### Searching among crystals that contain germanium for a target minimum direct gap

This section identifies a crystal among 11 crystals that contain germanium whose minimum direct gap equals 2.4 eV within 0.2 eV. Each candidate is calculated in turn with r2SCAN+D3(BJ)-ATM in the unnamed code.

Earlier calculations provide the mean nearest-neighbour distance of each candidate, listed in the following table.

| candidate | mean nearest-neighbour distance (Å) |
|---|---|
| MgGeO3 (R-3) | 1.891 |
| HfGeO4 (F-43m) | 1.764 |
| ThGeO4 (I4_1/a) | 1.871 |
| CdGeO3 (R-3) | 1.945 |
| Zr2SiGeO8 (I-4m2) | 1.756 |
| ZnGeO3 (R-3) | 1.892 |
| NaGe2N3 (Cmc2_1) | 1.907 |
| MgAg2GeSe4 (I-4) | 2.464 |
| Ti2SiGeO8 (I-4m2) | 1.723 |
| SiGeO4 (Cmmm) | 1.800 |
| Cu2GeS3 (Cc) | 2.239 |

The choice of candidates follows a trend seen in earlier results for crystals that contain germanium. In these, a larger mean nearest-neighbour distance usually comes with a smaller minimum direct gap.

ThGeO4 comes first, with a calculated minimum direct gap of 4.9 eV. This is too high, so we turn to a crystal with a larger mean nearest-neighbour distance: Cu2GeS3, with a mean nearest-neighbour distance of 2.239 Å, gives 0.5 eV. This is too low, so we turn to a crystal with a smaller mean nearest-neighbour distance: CdGeO3, with a mean nearest-neighbour distance of 1.945 Å, gives 2.5 eV. This makes it the crystal sought, and the search stops here.